For Si3SnC4 (P3m1), we are looking for the biaxial strain in the (0001) plane that gives a density of 4.39 g/cm³ within 0.01 g/cm³. Each run is a PBEsol calculation in ABINIT 10.8.3. For now, the set of settings we can run is limited to 0, +1, +2 and +3 %.

First up is the run at +2 %, which gives 4.32 g/cm³. Our current value is too low, and stretching a crystal usually lowers its density. That tells us which side to search, so the next setting was 0 %, giving 4.47 g/cm³. The linear estimate from the two most recent runs is about +1.1 %, so we went to the nearest available setting, +1 %. That gives 4.40 g/cm³. That result falls inside the tolerance, which completes the search.

For reference, the full set of runs follows in the order they were carried out.

| strain (%) | density (g/cm³) |
|---|---|
| 2 | 4.32 |
| 0 | 4.47 |
| 1 | 4.40 |